**Search among films that contain hafnium for a given band gap**

Target: a band gap of 4.42 eV, within 0.20 eV, among 15 films that contain hafnium. Calculations run one candidate at a time, with LDA in Quantum ESPRESSO. Each candidate and its mean nearest-neighbour distance, computed earlier:

```
candidate	crystal structure	film	mean nearest-neighbour distance (Å)
HfTiN2(110)	P4/mmm	8.7 Å	2.07
Hf3Sn2O10(100)	–	9 Å, Sn at the surface	2.07
Sr2HfTiO6(100)	I4/m	8.3 Å	2.02
HfO2(010)	P2_1/c	10.3 Å	2.01
HfMoCN(11-20)	P3m1	7.4 Å	2.08
CaHfO2F2(11-20)	R3m	3.7 Å	2.04
ZrHfO4(010)	Pc	5.0 Å	1.99
HfSiO4(110)	I4_1/amd	6.9 Å	1.71
HfN(110)	rock salt	9.5 Å	2.17
HfTiO4(100)	P-42_1m	4.7 Å	1.84
HfTi5N6(100)	C2/m	4.5 Å	1.99
ZrHfC2(110)	P4/mmm	4.6 Å	2.18
Li2HfO3(100)	C2/m	4.7 Å	2.07
Hf3V2C5(001)	–	12 Å, V at the surface	2.08
HfC(110)	rock salt	4.9 Å	2.23
```

For films that contain hafnium, earlier calculations found a smaller band gap mostly where the mean nearest-neighbour distance is larger. The next candidate is picked on that basis.

The search begins with HfN(110), whose band gap is 0.00 eV. Since the value is too low, HfTiO4(100) is tried next for its smaller mean nearest-neighbour distance of 1.84 Å. It gives 3.71 eV. To raise the result, the next crystal has a smaller mean nearest-neighbour distance: HfSiO4(110), at 1.71 Å. Its calculation gives 4.30 eV. Found after three runs: this crystal is within the tolerance of the target value.